Screening films with (110) faces that contain arsenic by ionisation energy

This search asks which of 10 films with (110) faces that contain arsenic has an ionisation energy of 5.3 eV to within 0.1 eV. Candidates are calculated one by one with HSE06, using VASP. The structures used here come from an earlier relaxation with PBE.

For each candidate the band gap is already known from earlier calculations:

```
candidate     crystal structure                     film  band gap (eV)
In2SbAs(110)                  –   9 Å, As at the surface          1.102
RuOsAs4(110)               P2/m                    5.3 Å          0.591
BAs(110)            zinc blende                   20.4 Å          1.038
In2BiAs(110)                  –  10 Å, As at the surface          0.406
AlAs(110)           zinc blende                   22.3 Å          1.689
MgSnAs2(110)              I-42d                    8.7 Å          1.478
LiCdAs(110)        half-Heusler                   11.2 Å          1.047
Al2AsP(110)                   –   8 Å, As at the surface          1.889
InAs(110)           zinc blende                   17.5 Å          0.893
In2AsP(110)                   –   8 Å, As at the surface          1.739
```

For films with (110) faces that contain arsenic, earlier results suggest that the band gap and the ionisation energy tend to rise together. That helps in choosing which candidate to try.

First we calculate In2BiAs(110) and obtain 4.9 eV. Since the value is too low, we move to BAs(110), which has a larger band gap (1.038 eV). The result is 5.5 eV. Linear estimation from the last two results points to a band gap of about 0.827 eV. Next is InAs(110), closest at 0.893 eV, giving 5.2 eV. That meets the target: InAs(110), with 5.2 eV, found after three runs.